Among 9 crystals of space group Pm-3m, I want the one whose Young's modulus comes to 84 GPa within 6 GPa. The Young's modulus is calculated with PET-OMAD-S in UPET 0.3.1, candidate by candidate. The volume per atom of every candidate is known from earlier calculations. I list them here.

```
candidate  volume per atom (Å³)
RbAg3Br4                  26.70
InNi3N                    11.15
Y4Se3S                    22.29
GaCu3N                    12.03
Ca3PbTe4                  31.85
Sr3SnO                    26.39
Ca3TlN                    23.18
Ba3PbTe4                  39.93
TiNb3C4                   10.76
```

My choice follows earlier results for crystals of space group Pm-3m, in which a larger volume per atom mostly came with a lower Young's modulus.

I begin with TiNb3C4 and get 382 GPa. Too high. I switch to a larger volume per atom, choosing Ba3PbTe4 at 39.93 Å³: 41 GPa. Too low. I switch to a smaller volume per atom, choosing Ca3PbTe4 at 31.85 Å³: 58 GPa. The linear estimate from the last two results is a volume per atom of roughly 19.49 Å³. The closest remaining candidate is Y4Se3S, at 22.29 Å³. Result: 81 GPa. This is the crystal sought. Search finished after four runs.